Calculations with PBE, run in VASP, are used to find the thickness of a film with (11-20) faces that brings the ionisation energy of Al3GaSb3As (R3m) to 4.83 eV, allowing 0.02 eV either way. Any answer has to come from a short list, since runs are available at 4.3, 6.5, 8.6 and 10.8 Å and nowhere in between.

Starting at 4.3 Å, we obtain 5.16 eV.

The search began at an extreme setting, and the result came out too high. That leaves settings on one side only. Trying 8.6 Å next gives 4.87 eV.

The change was in the right direction, though too small. Pushing on to 10.8 Å gives 4.83 eV.

That is within the tolerance, so the search stops here.